PBEsol calculations in Quantum ESPRESSO 7.5 locate the thickness of a film with (110) faces that gives CoSi2 (P4/mmm) a work function of 4.784 eV, within 0.004 eV. The setup permits calculations at 3.8, 5.7, 7.6 and 9.5 Å and at no other settings.

We start at 5.7 Å and obtain 4.860 eV. That is too high, and one run does not show which way to go, so the second run uses 3.8 Å. It gives 4.907 eV. The direction is wrong. A run on the other side, at 7.6 Å, yields 4.786 eV. This is close enough to 4.784 eV to meet the tolerance, so no further runs follow.

The table below lists every run described above, in the order we made them.

| thickness (Å) | work function (eV) |
|---|---|
| 5.7 | 4.860 |
| 3.8 | 4.907 |
| 7.6 | 4.786 |